Locating the pressure at which MgCl2 (R-3m) attains a target minimum direct gap

The aim is to find the pressure at which the minimum direct gap of MgCl2 (R-3m) reaches 5.30 eV, within 0.02 eV. This is determined by a series of LDA calculations in FLEUR MaX-R8.1. Prior to these calculations, all structures were relaxed with PBE+D3(BJ). Within this study, a crystal can be evaluated at 0, 1, 2 and 4 GPa only.

Starting at 4 GPa, one obtains 5.37 eV.

The first run used the extreme setting, and the value it gave is too high. Only settings on one side of the range remain, so 2 GPa is tried next. It gives 5.26 eV.

Although 5.30 eV lies between the results for 2 GPa and 4 GPa, which are adjacent among the available settings, neither result falls within the tolerance. Of the two, 2 GPa comes closest, with 5.26 eV. Interpolating linearly gives an estimate of about 2.7 GPa.